We look for the crystal among 12 crystals that contain aluminium whose mean nearest-neighbour distance is 2.4912 Å, within 0.0200 Å, and calculate the mean nearest-neighbour distance of one candidate at a time with MACE-MPA-0 in MACE 0.3.16.

The table below lists the mean atomic mass of each candidate, which is already known.

| candidate | mean atomic mass (u) |
|---|---|
| AlIn3As4 (P-43m) | 83.9 |
| Al3Ga5As8 (Cm) | 64.3 |
| AlCo2Ni (P-6m2) | 50.9 |
| AlIn5P6 (P-4m2) | 65.6 |
| Al3In3AsP5 (Pmm2) | 54.6 |
| AlGaAg2O4 (R-3m) | 47.1 |
| AlBSbAs (R3m) | 58.6 |
| Y2Al3BN6 (P3m1) | 29.5 |
| Al3In (Cu3Au type) | 48.9 |
| AlIn2P2N (P3m1) | 55.4 |
| Al2Cu3Ag3 (R-3m) | 71.0 |
| ZnAl2P2I2 (C2) | 62.2 |

The search draws on a trend among crystals that contain aluminium: in earlier results, those with a higher mean atomic mass mostly show a larger mean nearest-neighbour distance. We begin with AlIn3As4 and obtain 2.5691 Å. To bring the result down, the next candidate is AlIn5P6, whose mean atomic mass of 65.6 u is lower. It gives 2.5400 Å. From the last two results, a linear estimate places the target at a mean atomic mass of about 34.9 u. We choose Y2Al3BN6, whose mean atomic mass of 29.5 u is nearest, and obtain 1.8794 Å. A linear estimate calls for a mean atomic mass of about 62.9 u. The nearest candidate still untried is ZnAl2P2I2, at 62.2 u, and its result is 2.4381 Å. The linear estimate from the two latest results points to a mean atomic mass near 65.3 u. The closest remaining candidate is Al3Ga5As8, at 64.3 u, which yields 2.4775 Å. The result for Al3Ga5As8, 2.4775 Å, meets the target, so the search stops after five runs.